Picking one of the crystals of space group R32 by its density

The goal is a density of 5.6 g/cm³, within 0.2 g/cm³. The candidates are 10 crystals of space group R32. We calculate them one after the other with PBE, using VASP 6.6.1.

The table below lists the known mean atomic mass of each candidate.

```
candidate,mean atomic mass (u)
TiAl2PbO6,41
ScAlO3,24
Ga7Te10,104
ScGaO3,33
Ti3Al2W3,94
VCr2N3,33
LaAl2FeO6,34
ScInO3,42
LaAl2BO6,30
Ag3Au2Bi,154
```

This rule holds for crystals of space group R32 in earlier results: if the mean atomic mass is higher, the density is mostly higher too. It guides the search. The first candidate is ScGaO3. The calculation gives 4.9 g/cm³. The value is below the target. So the next crystal should have a higher mean atomic mass. ScInO3 has 42 u, and it gives 5.5 g/cm³. So this crystal is the one we wanted. We stop.